This search covers 10 crystals of space group R3m that contain phosphorus and targets an elastic constant C33 of 103.7 GPa within 3.0 GPa. The elastic constant C33 is calculated for each candidate in turn, with PET-MAD-S 1.6+D3(BJ) in UPET 0.3.1. Earlier calculations give the mean nearest-neighbour distance of each candidate, listed below.

\begin{tabular}{lr}
\hline
candidate & mean nearest-neighbour distance (Å) \\
\hline
Ga5SbAs2P2 & 2.4076 \\
In5Sb3P2 & 2.6631 \\
B7Sb4P3 & 2.0670 \\
Al5Sb2P3 & 2.4348 \\
In2SbP & 2.6307 \\
Ga5Sb2P3 & 2.4160 \\
Al5AsP4 & 2.3668 \\
Ga5AsP4 & 2.3538 \\
In5As3P2 & 2.5772 \\
AgBiPCl & 2.7291 \\
\hline
\end{tabular}

Earlier results for crystals of space group R3m that contain phosphorus show that those with a larger mean nearest-neighbour distance mostly have a lower elastic constant C33, which guides our choice among them.

Starting with B7Sb4P3, we obtain an elastic constant C33 of 329.5 GPa.

To bring the value down, the search moves to a larger mean nearest-neighbour distance and takes In5Sb3P2 (2.6631 Å), which gives 97.9 GPa.

The last two results point, on a straight line, to a mean nearest-neighbour distance of about 2.6482 Å. The nearest remaining crystal is In2SbP, with 2.6307 Å, giving 102.2 GPa.

This is the crystal we were after, which completes the search.